## Determination of the share of Li replaced by Na that gives LiNbO3 (R3c) a prescribed band gap

The band gap of LiNbO3 (R3c) depends on the share of Li replaced by Na. The setting at which it reaches 3.033 eV, within 0.040 eV, is located here by calculations with PBEsol in SIESTA 5.4.2. The available settings are restricted to 0, 25, 50, 75 and 100 %, and no intermediate values can be computed.

Starting at 0 %, one obtains 3.375 eV. The first run used a setting at one end of the available range, and its result was too high. Only settings on one side therefore remain, and the next run uses 50 %, which gives 3.033 eV. The result is thus close enough to the target, and the search is complete after two runs.